**Identifying, among crystals of space group P2_1/m that contain sulfur, a crystal with a given band gap**

To find which of 10 crystals of space group P2_1/m that contain sulfur reaches a band gap of 0.438 eV to within 0.040 eV, candidates were calculated in turn using PBE as implemented in CP2K 2026.2. The volume per atom of each candidate is known from earlier calculations and is listed in the following table.

| candidate | volume per atom (Å³) |
|---|---|
| HfTiS4 | 18.818 |
| Fe2SeS | 15.719 |
| Co2SeS | 16.499 |
| ZrHfS4 | 20.363 |
| Mo2SbS2 | 19.741 |
| NbMoS3 | 17.574 |
| Zn2SeS | 23.509 |
| ZrTiS4 | 19.274 |
| TaNbS5 | 30.264 |
| Re2SbS2 | 18.967 |

In earlier results for crystals of space group P2_1/m that contain sulfur, the volume per atom and the band gap mostly rise together, and this relation guided which candidate came next.

For TaNbS5, the first crystal calculated, the band gap is 0.909 eV. Since the value exceeds the target, the next candidate is Zn2SeS, whose volume per atom is smaller at 23.509 Å³. Its result is 0.451 eV. Its result meets the target of 0.438 eV within the tolerance, which identifies it as the crystal sought.